To identify a crystal with a shear modulus of 60 GPa (tolerance 2 GPa) among 8 crystals of space group C2/m that contain silver, candidates were calculated sequentially with MACE-MPA-0 in MACE.

Values of volume per atom for each candidate, from earlier calculations, are listed below.

```
candidate   volume per atom (Å³)
Cs2CuAgO2                   28.9
Ba2LaAg5O6                  17.6
In3Ag5O4                    19.8
Y2ScAg3O6                   16.2
AlGa2Ag3O6                  12.2
LiAg3I4                     29.1
GaInAg2O4                   14.0
Hf4CuAg                     19.7
```

The selection uses a trend from earlier results for crystals of space group C2/m that contain silver: where the volume per atom is larger, the shear modulus is mostly lower. The search starts with In3Ag5O4, which gives 7 GPa. The result falls short of the target. The next candidate has a smaller volume per atom: AlGa2Ag3O6 (12.2 Å³), which gives 60 GPa. With this result the target of 60 GPa is met. This is the crystal sought.